Calculations with PBE in VASP are used to locate the pressure at which the volume per atom of BaCaCu2O4 (Amm2) equals 14.393 Å³ to within 0.100 Å³. Runs are available only at 0, 2, 4 and 8 GPa.

At 2 GPa, the starting point, the result is 14.920 Å³.

The result so far is too high. Since pressure lowers the volume per atom, the next run uses 4 GPa, which gives 14.591 Å³.

Moving on in the same direction to 8 GPa gives 14.028 Å³.

The target of 14.393 Å³ lies between the results for the neighbouring settings 4 GPa and 8 GPa, but neither is within the tolerance. The closest is 4 GPa, with 14.591 Å³. A straight line between the two results reaches the target at about 5.4 GPa.